Goal: a volume per atom of 11.935 Å³ (within 0.020 Å³) for TaVN2 (P3m1), to be reached by adjusting the pressure. All runs used CHGNet 0.3.0 in the chgnet package. Settings available for the runs: 0, 1.5, 3 and 4.5 GPa. Nothing in between could be run.

A first calculation at 0 GPa gave 12.033 Å³. Since the value was too high and pressure lowers the volume per atom, the setting was moved to 3 GPa. That run gave 11.791 Å³. From a straight line through the last two points, the target lay at about 1.2 GPa. At 1.5 GPa, the nearest available setting, the result was 11.943 Å³. The search ended here, since the result was inside the tolerance. Total: three runs.